# Finding the right biaxial strain in the (0001) plane for a chosen in-plane stress in CoNiSi4 (R-3m)

At which biaxial strain in the (0001) plane does the in-plane stress of CoNiSi4 (R-3m) reach -9.01 GPa, within 0.80 GPa? Calculations with r2SCAN in VASP can answer this. Runs were possible at a fixed set of settings only. These were -2, -1, +1 and +2 %.

The first run is at +2 %. It gives 7.28 GPa. The current value is too high. Here the physics helps, since more stretching needs more tensile stress. The next setting is therefore +1 %. It gives 3.79 GPa. Fitting a straight line to the last two runs gives about -2.7 %. So the next run is at -2 %. It gives -8.64 GPa. That is within the tolerance, and the search ends.